### Finding the pressure that gives Ti4AlSiC2 (Pm) a wanted volume per atom

We want to find the pressure at which Ti4AlSiC2 (Pm) attains a volume per atom of 12.697 Å³, to within 0.070 Å³. This is done with a series of calculations using PBE in SIESTA 5.4.2. The settings available for the runs are limited to 0, 5, 10, 15 and 20 GPa.

At 0 GPa, the initial run gives a value of 13.521 Å³.

The result up to this point is too high. It is known that pressure lowers the volume per atom, so the setting has to be shifted accordingly, and with 10 GPa the calculation gives 12.733 Å³. That is within the tolerance around the target of 12.697 Å³, which brings the search to an end.